Identification of a crystal with a specified substitution energy among point defects in crystals that contain zinc

Which of 12 point defects in crystals that contain zinc has a substitution energy of 2.316 eV, within 0.100 eV? Candidates were calculated one at a time using PBEsol in GPAW 26.7.0.

The change in volume per atom of each candidate was already known from earlier calculations and is listed below.

| candidate | crystal structure | defect | change in volume (%) |
|---|---|---|---|
| MgZnCdS3 | P3m1 | Te-doped, cell of 24 atoms | 3.65 |
| Zn2SiGeP4 | I-4 | B-doped, cell of 32 atoms | -2.78 |
| ZnCd3Se4 | P-43m | Al-doped, cell of 32 atoms | 1.28 |
| Cu2ZnSnS4 | I-4 | Cd-doped, cell of 32 atoms | 1.60 |
| Zn2BeCd3S6 | P3m1 | Bi-doped, cell of 36 atoms | 1.48 |
| ZnS | R3m | Br-doped, −1% biaxial strain in the (111) plane, cell of 32 atoms | 2.04 |
| Zn3SeS2 | P3m1 | Bi-doped, cell of 24 atoms | 2.52 |
| MgZn3O4 | P3m1 | P-doped, cell of 32 atoms | 3.52 |
| Cu2ZnSnSe4 | I-4 | Ga-doped, cell of 32 atoms | -1.62 |
| Na6ZnSe4 | P6_3mc | S-doped, cell of 44 atoms | -0.65 |
| ZnCd5SeS5 | P2 | Sb-doped, cell of 24 atoms | 2.45 |
| Zn3Cd3SeS5 | Cm | Li-doped, cell of 24 atoms | -0.33 |

Previous results for point defects in crystals that contain zinc had shown that a larger change in volume per atom was mostly accompanied by a higher substitution energy, and the next pick was based on this. The search started with Bi-doped Zn3SeS2, which gave 2.894 eV. Since the value exceeded the target, Cd-doped Cu2ZnSnS4 was chosen for its smaller change in volume per atom of 1.60 %. The result was 0.483 eV. By linear estimate, the target corresponded to a change in volume per atom of about 2.30 %. Sb-doped ZnCd5SeS5 was the closest remaining match at 2.45 % and gave 2.308 eV. The result met the target of 2.316 eV within the tolerance, so this was the crystal being sought.